A target density among crystals of space group P3m1

The question here is which of 14 crystals of space group P3m1 has a density of 2.742 g/cm³, within 0.300 g/cm³. The density is calculated for one candidate at a time with PET-OMat-S in UPET.

The following table gives the known mean atomic mass of every candidate.

| candidate | mean atomic mass (u) |
|---|---|
| CoNi2PtSi2 | 71.26 |
| CaAl2InAs | 56.76 |
| Ga3InSb2As2 | 89.67 |
| CoNiPCl | 46.01 |
| NbSi4C5 | 26.53 |
| HfTaNb4N6 | 67.93 |
| YAlP2 | 44.46 |
| GaB2Sb3 | 76.10 |
| Hg5PbS6 | 116.88 |
| Ga3SbAsP | 72.80 |
| Al3GaSb4 | 79.71 |
| CoNiRu | 72.90 |
| ZnCd2SeS2 | 72.22 |
| NiAuSnBi | 145.84 |

Within crystals of space group P3m1, earlier results show that the density is mostly higher where the mean atomic mass is higher. This tendency guides the selection.

The first candidate is Al3GaSb4, with a density of 4.384 g/cm³. To bring the value down, the next candidate is CaAl2InAs, whose mean atomic mass is lower at 56.76 u. The result is 3.848 g/cm³. Next comes YAlP2, chosen for its lower mean atomic mass of 44.46 u because the last result was too high, and it yields 2.859 g/cm³. Since the result is close enough to the target of 2.742 g/cm³, this is the crystal sought, found after three runs.